### Tuning the shear strain between [1-100] and [11-20] to reach a chosen band gap in ZnS (wurtzite)

Here is the question. At which shear strain between [1-100] and [11-20] does the band gap of ZnS (wurtzite) reach 2.126 eV, within 0.004 eV? We answer it with PBEsol calculations in GPAW 26.7.0. Nothing between the listed points is computed. The available settings are 0, +1.2, +2.4 and +3.6 %.

We start at 0 %. The result is 2.155 eV. With the extreme setting yielding an excessive value in the first run, the remaining candidates all lie on a single side. The subsequent calculation at +2.4 % returns 2.099 eV.

The last two runs define a straight line. That line reaches the target around +1.2 %. So we go to +1.2 %, which gives 2.128 eV. That is close enough to the target. The search took three runs.

All the runs are collected in the table that follows. The order is the order in which they were made.

| strain (%) | band gap (eV) |
|---|---|
| 0 | 2.155 |
| 2.4 | 2.099 |
| 1.2 | 2.128 |